Determination of the biaxial strain in the (010) plane at which BeGeTeC (I2_12_12_1) attains a target mean nearest-neighbour distance

Target: a mean nearest-neighbour distance of 2.0870 Å (tolerance 0.0010 Å) for BeGeTeC (I2_12_12_1), adjusted through the biaxial strain in the (010) plane. Method: PBEsol, GPAW 26.7.0. The computed settings are restricted to -1.5, 0, +1.5 and +3 %.

At 0 %, the first calculation yields 2.0741 Å. It is known that stretching a crystal usually moves its atoms apart. As the value so far is too low, the next run used +1.5 % and yielded 2.0805 Å. The last two results, connected by a straight line, meet the target at about +3.0 %. At +3 %, the closest available setting, the result is 2.0874 Å. With this result inside the tolerance, the search is complete. It required three runs.